We run VASP 6.6.1 with rev-vdW-DF2 on Mo2Te3Se (P-6m2) and change the biaxial strain in the (0001) plane until the volume per atom lands on 23.691 Å³, within 0.050 Å³. We can only run calculations at -3, -2, -1 and 0 %, so those are the settings we have to work with.

At 0 %, our first calculation gives 24.067 Å³.

Right now we are too high. Here the physics helps: stretching a crystal usually gives it more volume. That points us to -1 %, which gives 23.702 Å³. That is within the tolerance, so we stop here after two runs.